The question here is which biaxial strain in the (0001) plane brings the volume per atom of InS (P-6m2) to 26.72 Å³ within 0.07 Å³. It is answered with PET-MAD-S 1.6+D3(BJ) calculations in UPET 0.3.1. At settings other than -1.5, 0, +1.5 and +3 %, no runs could be done.

The first run, at 0 %, gives 26.21 Å³. Up to this point the value was too low. It is known that stretching a crystal usually gives it more volume, so the search moved to +1.5 % and obtained 26.70 Å³. This meets the target within the tolerance, which ended the search.